Candidates are drawn from 14 crystals that contain selenium, and for each in turn the minimum direct gap is calculated with HSE06 in the unnamed code. The aim is a value of 2.09 eV, within 0.10 eV.

For each candidate, the volume per atom has already been calculated. The values are as follows.

| candidate | structure | volume per atom (Å³) |
|---|---|---|
| Al2CuAsSe2 | I-4m2 | 22.26 |
| PbSeS | P4/mbm | 25.42 |
| Al2Cu2SeS3 | C2 | 19.44 |
| Zn3CdSe4 | Cm | 24.57 |
| Ag2HgGeSe2S2 | Fmm2 | 25.03 |
| Li2Al2SeS3 | C2 | 20.58 |
| MgSn2Pb2Se5 | Imm2 | 26.93 |
| Zn5Te2Se3 | R3m | 25.46 |
| ZnAl4As4Se | R3m | 22.98 |
| Bi2SeO6 | Ccce | 13.87 |
| WMoSe6 | P4/n | 31.12 |
| LiGa3As2Se2 | P-4m2 | 23.13 |
| Mg2HfGeSe6 | R3 | 23.39 |
| InAgGeSe4 | I-4 | 27.00 |

The choice is guided by earlier results for crystals that contain selenium, in which a larger volume per atom is mostly accompanied by a smaller minimum direct gap. For ZnAl4As4Se, the first candidate, the minimum direct gap comes out at 2.44 eV. The value lies above the target, so Zn3CdSe4, whose volume per atom of 24.57 Å³ is larger, is calculated next, giving 2.02 eV. With the target of 2.09 eV met within the tolerance, the search ends here, after two runs, with this crystal.